## Finding the biaxial strain in the (0001) plane that gives ZrTa6C7 (R-3m) a chosen strain normal to the plane

The aim is a strain normal to the plane of 0.6 % for ZrTa6C7 (R-3m), within 0.1 %, and the setting to vary is the biaxial strain in the (0001) plane. Each run is a PET-OMat-S calculation in UPET. The runs I have available cover -1.5, -0.75, +0.75 and +1.5 % and nothing in between.

At -1.5 % I obtain 1.2 %. The current result is too high. I use the fact that a crystal that is stretched in a plane usually gets thinner across it, so +0.75 % is the natural next step. It gives -0.6 %.

Drawing a straight line through the last two results, I expect the target near -0.75 %. I take the closest available setting, -0.75 %, and get 0.6 %. That meets the target 0.6 % within the tolerance, and I stop.